Calculations with PBEsol in Quantum ESPRESSO are used to determine the strain along [111] under uniaxial stress at which the transverse strain of KCl (CsCl type) equals −0.690 %, within a tolerance of 0.070 %. The setup permits calculations at -2, -1, +1 and +2 %, and no other values can be chosen.

The run at −1 % serves as a starting point and gives 0.349 %. It is known that a crystal that is stretched in one direction usually shrinks across it. With the present value too high, the search therefore continues with +2 %, and the result is −0.694 %. This agrees with the target of −0.690 % within the tolerance, which concludes the search after two runs.